Target: a mean nearest-neighbour distance of 1.936 Å for GaAlN2 (Cm), within 0.001 Å. Variable: biaxial strain in the (001) plane. Method: SevenNet-l3i5 in SevenNet. The set of possible settings is fixed. It consists of -1.2, 0, +1.2 and +2.4 %.

Start at 0 %. Result: 1.921 Å. Because stretching a crystal usually moves its atoms apart and the current value is too low, the next setting to try is +2.4 %. This yields 1.936 Å. The result is close enough to the target 1.936 Å. No further run is needed.